Which of 9 films that contain sulfur has an electron affinity of 4.19 eV, within 0.09 eV? We calculate the electron affinity for one candidate at a time, using PBE in GPAW 26.7.0. The following table gives the band gap of every candidate, taken from earlier calculations.

```
candidate,crystal structure,film,band gap (eV)
LiGaS2(11-20),R3m,7.2 Å,3.0
GaAuTeS(11-20),R3m,8.5 Å,1.1
Na2S(110),antifluorite,11.6 Å,2.2
Na4SnS4(001),P-42_1c,3.5 Å,2.1
Cd2SeS(110),–,"9 Å, S at the surface",1.3
Ba2SO(11-20),P3m1,6.9 Å,2.1
GaInS3(11-20),R3c,12.9 Å,1.4
CuSbS2(100),Pnma,9.2 Å,0.4
TlBiS2(11-20),R-3m,4.2 Å,2.0
```

Earlier results for films that contain sulfur show a trend. Those with a larger band gap mostly have a smaller electron affinity. I used this to choose the next candidate.

1. First we calculate Na2S(110). It gives 2.37 eV.
2. The value is too low, so the next crystal needs a smaller band gap. We try GaAuTeS(11-20) (1.1 eV) and get 4.15 eV.

This result is within the tolerance, so the search is over. This is the crystal we wanted.